Sr2MgWO6 (I4/m): biaxial strain in the (001) plane required for a given band gap

The aim was to find the biaxial strain in the (001) plane at which the band gap of Sr2MgWO6 (I4/m) reached 3.474 eV, within 0.010 eV. This was determined by calculations with r2SCAN in the unnamed code. Only the settings -1, 0, +1 and +2 % were open to calculation.

Starting at −1 %, the calculation returned 3.501 eV. The value from the first run was too high, and that run had already used a setting at the limit of the range. This left settings on one side only. The run with +1 % gave 3.419 eV. A straight line through the last two runs reached the target at about −0.3 %. The nearest available setting, 0 %, gave 3.453 eV. The results for the neighbouring settings −1 % and 0 % lay on either side of 3.474 eV, and both were outside the tolerance. The closest was 3.453 eV, obtained with 0 %. Interpolating linearly between the two results gave about −0.4 % for the target.